Using the unnamed code with r2SCAN, runs at several values of the pressure are made until the shortest interatomic distance of AgCl (rock salt) is within 0.02 Å of 2.53 Å. Runs are available only at the following settings: -2, -1, 0, 1.8, 4.2, 9, 18, 30, 45 and 60 GPa.

At 0 GPa, the starting point, the result is 2.77 Å. So far the result is too high. It is known that pressure usually brings the atoms closer together, which points the search toward 1.8 GPa. That run gives 2.74 Å. A linear estimate from the last two runs points to about 14.4 GPa. The run is made at 18 GPa, the nearest available setting, and yields 2.59 Å. A linear estimate based on the last two runs suggests 24.5 GPa. Since 30 GPa is the nearest setting available, that is where the next run goes. It gives 2.52 Å. That is within the tolerance, so the search ends here.